# Setting the lattice parameter c of FeCoSi4 (R-3m) by means of pressure

The target is a lattice parameter c of 18.35 Å for FeCoSi4 (R-3m), with a tolerance of 0.02 Å. The setting varied is the pressure. Each run uses PBEsol in GPAW 26.7.0. Calculations are available only at 0, 5, 10 and 15 GPa.

Run 1 is at 0 GPa and gives 18.49 Å.

A result that is too high calls for a change of setting. The change is chosen because pressure usually shortens the lattice parameters. 5 GPa is taken next. It yields 18.34 Å.

This is within the tolerance. The search ends here.

By interpolation, the setting for exactly 18.35 Å is about 4.67 GPa.